### Tuning the volume per atom of Bi2Te3 (R-3m) through the biaxial strain in the (0001) plane

We determine, through calculations with PBE+D3 in CP2K, the biaxial strain in the (0001) plane at which the volume per atom of Bi2Te3 (R-3m) equals 35.2 Å³ within 0.1 Å³. Runs were possible at -0.5, 0, +0.5 and +1 % and at no other settings, which limits the question to these points.

We begin at 0 %, which yields 34.9 Å³. The value so far was too low. Because stretching a crystal usually gives it more volume, the next run used +1 %, which gave 35.2 Å³. This meets the target of 35.2 Å³ within the tolerance, and the search stops.